Target: a band gap of 2.5 eV, within 0.1 eV. The candidates are 12 crystals that contain gallium. Their band gap is calculated one by one with GLLB-SC in GPAW. The crystal structures were relaxed beforehand with r2SCAN. The table below gives the known mean atomic mass of each candidate.

```
candidate,structure,mean atomic mass (u)
GaN,NiAs type,41.87
Ga2InN3,P6_3mc,49.38
Ga3As2P,Imm2,65.00
Ga2TeSe2,P1,85.00
Al2GaN3,C222,27.62
GaP,wurtzite,50.35
Ga4Br7,R-3m,76.20
ScAl2GaO6,P-3m1,26.46
ScAlGa2N4,Pm,33.43
Ga3InN4,I-42m,47.50
AlGa2Sb3,P3m1,88.62
Al2GaInP4,Amm2,45.30
```

Earlier results for crystals that contain gallium show a trend. Those with a higher mean atomic mass mostly have a smaller band gap. This guides the choice. The rule applies only to crystals that contain gallium.

The search starts with Al2GaN3. The result is 5.1 eV.

Too high. The next pick is Ga3As2P, whose mean atomic mass is higher, at 65.00 u. The result is 1.6 eV.

Linear estimate: the target lies at a mean atomic mass of about 55.39 u. Among those left, GaP is closest, with 50.35 u. It gives 2.2 eV.

A straight line through the last two results puts the target at a mean atomic mass of about 43.03 u. Of the remaining candidates, GaN comes nearest, at 41.87 u. It gives 2.5 eV.

This crystal is the one sought. The search ends.